For ZnSe (wurtzite), the biaxial strain in the (0001) plane is sought at which the minimum direct gap equals 2.118 eV to within 0.008 eV. The runs use HSE06@PBE in GPAW. Before these calculations, the structures were relaxed with PBE. Calculations can be done at -1, 0, +1 and +2 % and at no other setting.

Starting at 0 %, the result is 2.153 eV.

The result exceeds the target, and a single run gives no direction. A second run at +1 % yields 2.119 eV. The result lies close enough to 2.118 eV, so the search stops after two runs.